Screening crystals with the spinel structure for a target band gap

Here is how I searched 12 crystals with the spinel structure for a band gap of 2.55 eV, within 0.10 eV. The runs used PBE in FLEUR, one candidate at a time. The structures were relaxed first, with PBEsol. These calculations used them as they were. Each candidate's mean atomic mass was already available:

| candidate | mean atomic mass (u) |
|---|---|
| LiTi2S4 | 32.99 |
| MgAl2S4 | 29.50 |
| In2CdO4 | 58.01 |
| ZnAl2Se4 | 62.18 |
| Al2CdS4 | 42.09 |
| NaW2O4 | 64.95 |
| Cr2AgTe4 | 103.18 |
| CdAl2O4 | 32.91 |
| Sc2ZnO4 | 31.33 |
| Mg2TiO4 | 22.92 |
| Mg2GeO4 | 26.46 |
| Cr2CuSe4 | 69.06 |

I chose by mean atomic mass. In earlier results for crystals with the spinel structure, crystals with a higher mean atomic mass mostly have a smaller band gap.

The first candidate was Cr2CuSe4. Its band gap came out at 0.00 eV. The result was below the target. So I went to a lower mean atomic mass and chose Sc2ZnO4 (31.33 u). That gave 3.08 eV. A linear estimate from the last two results points to a mean atomic mass near 37.82 u. The closest remaining candidate is Al2CdS4 (42.09 u). The result was 2.61 eV. This one fits, so I stopped here.